# Finding a wanted effective electron mass among crystals of three elements

Among 9 crystals of three elements, one is sought whose effective electron mass equals 0.284 mₑ within 0.010 mₑ. Each candidate is calculated in turn with WC in ABINIT. All structures had first been relaxed using PBEsol, and these calculations start from the relaxed geometries.

Values of the band gap for the candidates are known from earlier calculations and are collected below.

\begin{tabular}{lrr}
\hline
candidate & structure & band gap (eV) \\
\hline
BaLiAs & P-6m2 & 0.489 \\
AlInO3 & R3m & 2.156 \\
CsPbBr3 & cubic perovskite & 1.435 \\
Zr2SN2 & P-3m1 & 0.541 \\
Al3Sb2As & P3m1 & 0.365 \\
ScAlN2 & R-3m & 0.702 \\
Al4AsP3 & P3m1 & 1.558 \\
MgSiN2 & I-42d & 3.404 \\
K2MgH4 & I4/mmm & 3.399 \\
\hline
\end{tabular}

Earlier results for crystals of three elements show that those with a larger band gap mostly have a larger effective electron mass. This guides the choice of candidates. The first candidate is BaLiAs, whose effective electron mass comes out as 0.115 mₑ. The result lies below the target, so the search turns to AlInO3, whose band gap of 2.156 eV is larger. Its calculated value is 0.262 mₑ. This is too low, so the next candidate should have a larger band gap: K2MgH4, with 3.399 eV. It gives 0.453 mₑ. The search ended without a match. Judging from the results so far and the rule that guided the search, the sought crystal should have a band gap between 2.156 eV and 3.399 eV, but none of the untried candidates falls in that range. The closest result, 0.262 mₑ, belonged to AlInO3.